### Locating the shear strain between [110] and [001] at which InP (zinc blende) attains a required band gap

To identify the shear strain between [110] and [001] giving a band gap of 0.922 eV (tolerance 0.007 eV) for InP (zinc blende), we performed r2SCAN+D3(BJ) calculations in GPAW at several settings. All calculations used structures that had been relaxed beforehand with r2SCAN. Runs are available at 0, +1.2, +2.4 and +3.6 % and at no other settings.

A calculation at 0 % gives a value of 1.013 eV.

Since the first run was made at an extreme setting and the value obtained was too high, the remaining settings all lie on one side. Of these, +1.2 % is the next, and it gives 0.971 eV.

A linear estimate based on the last two points places the target near +2.6 %. We therefore ran at +2.4 %, the closest setting available, and obtained 0.925 eV.

This meets the target within the tolerance, and the search is therefore complete.